The aim was to find the strain along [11-20] under uniaxial stress at which the maximum atomic spin moment of VBiS4 (P-6m2) reached 0.589 μB, within 0.005 μB. Each run was an LDA calculation in SIESTA. The structures used here had first been relaxed with PBE+D3(BJ). The settings open to the runs were limited to 0, +0.8, +1.6 and +2.4 %.

A first run was made at 0 %, giving 0.614 μB. Because the first run had already used an extreme setting and its value was too high, the search could only move in one direction. The next run used +0.8 %, which gave 0.599 μB. From the last two runs, a linear estimate placed the target near +1.33 %. The closest setting that could be used was +1.6 %, where the value was 0.573 μB. The search ended without a match. Settings +0.8 % and +1.6 % are neighbours, and their results bracketed 0.589 μB, yet both fell outside the tolerance. +0.8 % came closest at 0.599 μB, and linear interpolation placed the target near +1.11 %.

The table below gives the full list of runs described above, ordered as they were made.

| strain (%) | max. spin moment of an atom (μB) |
|---|---|
| 0 | 0.614 |
| 0.8 | 0.599 |
| 1.6 | 0.573 |